This search looked for a density of 6.4 g/cm³, within 0.3 g/cm³, among 9 crystals of space group Pm-3n. The density was computed candidate by candidate with PBE in the unnamed plane-wave code. For all candidates, the mean atomic mass was known beforehand:

```
candidate  mean atomic mass (u)
CdSe                       95.7
Be                          9.0
I                         126.9
CuI                        95.2
As                         74.9
Ca                         40.1
Br                         79.9
Au                        197.0
Ag                        107.9
```

The search drew on earlier results for crystals of space group Pm-3n, in which a higher mean atomic mass mostly coincided with a higher density.

First, Ag was calculated. Its density came out as 9.7 g/cm³. The result lay above the target. The next candidate, As, had a lower mean atomic mass (74.9 u) and gave 6.3 g/cm³. This was the crystal sought, and the search for 6.4 g/cm³ ended after two runs.